# Finding the biaxial strain in the (001) plane that gives Al2CdSe4 (I-4) a chosen volume per atom

The question here is at which biaxial strain in the (001) plane the volume per atom of Al2CdSe4 (I-4) reaches 25.45 Å³, within 0.02 Å³. I answered it with PBEsol calculations in VASP. The set of possible settings is 0, +0.8, +1.6 and +2.4 %, and no others can be run.

A first run is made at +2.4 %. It gives 25.75 Å³. So far the result is too high. Since stretching a crystal usually gives it more volume, the next setting should be +0.8 %. The run with +0.8 % gives 25.46 Å³. This is within the tolerance. The search is complete.